**Which pressure brings the lattice parameter c of SiGeO4 (P-3m1) to a set value?**

Which pressure gives SiGeO4 (P-3m1) a lattice parameter c of 8.8710 Å, to within 0.0060 Å? Runs with MACE-MPA-0+D3(BJ) in MACE 0.3.16 settle the question. You can run the calculation only at 0, 2, 4 and 6 GPa.

A first calculation at 0 GPa gives 8.9826 Å. The current value is too high. From physics we know that pressure usually shortens the lattice parameters, so 2 GPa is the sensible next choice. It yields 8.9421 Å.

From a linear estimate, the target lies at about 5.5 GPa. You run the nearest setting, 6 GPa, which gives 8.8686 Å. This lies within the tolerance, so the search stops.